Selecting one of the crystals of four elements by its minimum direct gap

I want to find which of the 12 crystals of four elements reaches a minimum direct gap of 3.770 eV, within 0.200 eV. To answer this I calculate one candidate at a time with r2SCAN in GPAW. Structural relaxation was done separately, with PBE, before the calculations reported here. The mean atomic mass is already known for every candidate and is listed below.

```
candidate          mean atomic mass (u)
BeCdTeSe (P3m1)                      82
Al2Ga2Sb3As (Cm)                     79
Cs2NaYCl6 (Fm-3m)                    59
K2Pb2SbP (P3m1)                     108
ScAlGaN3 (P3m1)                      31
La2YScO6 (P3m1)                      51
Al2Ga2AsP3 (Cm)                      45
Ca2TiSiO6 (Fm-3m)                    25
Li6MoSiO8 (Pm)                       18
RbKGeF6 (P3m1)                       35
ScBiTeO2 (I4mm)                      83
Al3Ga2InN6 (Cm)                      35
```

Earlier results for crystals of four elements show that those with a higher mean atomic mass mostly have a smaller minimum direct gap. This relation guides the choice among the candidates.

Starting with ScBiTeO2, I obtain a minimum direct gap of 1.832 eV.

The value lies below the target, which points to a lower mean atomic mass. The next candidate is La2YScO6, with 51 u, and it yields 3.827 eV.

This is the crystal I was looking for, so the search ends here.